This exercise looks for a band gap of 1.1 eV, within 0.2 eV, among 10 crystals of three elements. Candidates are run one after the other with HSE06 in VASP 6.6.1. Structure relaxation was done separately, with r2SCAN+rVV10, before these runs.

The mean atomic mass needs no new calculation. Its values for all candidates are:

```json
[
  {"candidate": "Sn8TeSe7", "structure": "Cm", "mean atomic mass (u)": 102},
  {"candidate": "GaB2N3", "structure": "Cmcm", "mean atomic mass (u)": 22},
  {"candidate": "GeSiC2", "structure": "R3m", "mean atomic mass (u)": 31},
  {"candidate": "Cd2TeSe", "structure": "P4/nmm", "mean atomic mass (u)": 108},
  {"candidate": "ZnSeO4", "structure": "I4_1/a", "mean atomic mass (u)": 35},
  {"candidate": "ZnPbSe2", "structure": "P-6m2", "mean atomic mass (u)": 108},
  {"candidate": "SnBiBr", "structure": "P3m1", "mean atomic mass (u)": 136},
  {"candidate": "PdGeS3", "structure": "C2/m", "mean atomic mass (u)": 55},
  {"candidate": "Ge2SeS", "structure": "Pmn2_1", "mean atomic mass (u)": 64},
  {"candidate": "MnSb2F12", "structure": "P-1", "mean atomic mass (u)": 35}
]
```

Earlier results for crystals of three elements suggest a rule. Those with a higher mean atomic mass mostly show a smaller band gap, and this steers the choice.

We start with ZnSeO4 and obtain a band gap of 4.3 eV. This is too high, so the next candidate has a higher mean atomic mass: ZnPbSe2, with 108 u. It gives 0.7 eV. Drawing a straight line through the last two results gives a mean atomic mass of about 100 u for the target. Next, then, is Sn8TeSe7 (102 u), with 1.0 eV. This is the crystal the search was looking for.